**Screening crystals that contain boron for a target transverse speed of sound**

The workflow calculates the transverse speed of sound of 8 crystals that contain boron, one at a time. It stops when a result lies within 0.10 km/s of 2.47 km/s. The calculations use PET-OMat-S in UPET. Each candidate has a volume per atom from earlier calculations. These values are collected in the following table.

| candidate | volume per atom (Å³) |
|---|---|
| AlBO3 (R-3c) | 8.14 |
| ScNi3B2 (P6/mmm) | 10.45 |
| Al3GaB2As4P2 (Cm) | 19.12 |
| ScAl2B5N8 (Cm) | 8.02 |
| In2B2SbP3 (Fmm2) | 19.90 |
| Ga3InBSb5 (R3m) | 28.83 |
| Al2InB3Sb3As3 (Cm) | 22.04 |
| MnCoNi2B2 (Cm) | 8.96 |

Earlier results cover crystals that contain boron. They show that a larger volume per atom mostly comes with a lower transverse speed of sound. The workflow uses this to pick candidates.

Candidate one is Al3GaB2As4P2. It yields 3.61 km/s. The value is too high. Al2InB3Sb3As3 is calculated next, because its volume per atom of 22.04 Å³ is larger. The result is 2.50 km/s. This crystal meets the tolerance. The search among candidates is complete.